Using PET-OMat-S in UPET 0.3.1, we calculate the maximum zone-centre phonon frequency without LO shift of 12 crystals with the half-Heusler structure one by one until one reaches 328.50 cm⁻¹ within 6.00 cm⁻¹.

Known volume per atom of the candidates, from earlier calculations:

```
candidate  volume per atom (Å³)
TiCoP                      13.5
HfNiSn                     18.9
HfNiSi                     16.0
MgAgSb                     23.5
HfCoSi                     16.1
HfNiGe                     16.7
CoRuSi                     13.8
VWSi                       17.3
ZnHgAs                     23.3
TmNiAs                     18.3
ZrNiGe                     16.9
HfNiPb                     19.9
```

For crystals with the half-Heusler structure, earlier results link a larger volume per atom mostly to a lower maximum zone-centre phonon frequency without LO shift. The next candidate is chosen accordingly.

VWSi comes first and gives 252.28 cm⁻¹. Too low. We move to a smaller volume per atom and take CoRuSi (13.8 Å³), which gives 290.40 cm⁻¹. The value falls short, so we choose a smaller volume per atom. TiCoP, with 13.5 Å³, gives 330.09 cm⁻¹. This crystal fits the target within tolerance, so the search stops here.